Searching crystals of space group R32 for a target band gap

Among 11 crystals of space group R32, one with a band gap of 2.6 eV, within 0.2 eV, is sought. Candidates are calculated one at a time with SCAN in VASP. Known for all candidates is the mean atomic mass, listed here:

\begin{tabular}{lr}
\hline
candidate & mean atomic mass (u) \\
\hline
SrZrAl2O6 & 33 \\
Nb3Al2Mo3 & 78 \\
BaZrAl2O6 & 38 \\
RbZn2BCl2O3 & 38 \\
Mo3P2C & 60 \\
SiO2 & 20 \\
TaMo2N3 & 69 \\
Mg3Zn3Se4O2 & 51 \\
ZrAl2PbO6 & 45 \\
MgAl2SnO6 & 29 \\
CaZrAl2O6 & 28 \\
\hline
\end{tabular}

Within crystals of space group R32, mean atomic mass and band gap mostly move in opposite directions in earlier results, with a higher mean atomic mass giving a smaller band gap. This guides which candidate comes next. Calculated first, SrZrAl2O6 gives a band gap of 4.0 eV. That lies above the target. Choosing a higher mean atomic mass leads to ZrAl2PbO6, at 45 u, which gives 2.5 eV. ZrAl2PbO6 gives 2.5 eV, close enough to 2.6 eV, after two runs in all.